This search looks for the strain along [001] under uniaxial stress that gives ZnTe (zinc blende) a uniaxial stress of 0.577 GPa, allowing 0.070 GPa. All runs are done in UPET 0.3.1 with PET-OMAD-S. Only the settings -1.6, -0.8, +0.8 and +1.6 % are accessible to the calculations.

At +0.8 %, the first calculation yields 0.362 GPa. The current value is too low. Since more stretching needs more tensile stress, the next run moves to +1.6 %, which gives 0.708 GPa. Between +0.8 % and +1.6 % there is no further setting, and the target of 0.577 GPa lies between their two results. Neither result is within the tolerance. The best available result is 0.708 GPa for +1.6 %. A straight line through both results crosses 0.577 GPa at about +1.30 %.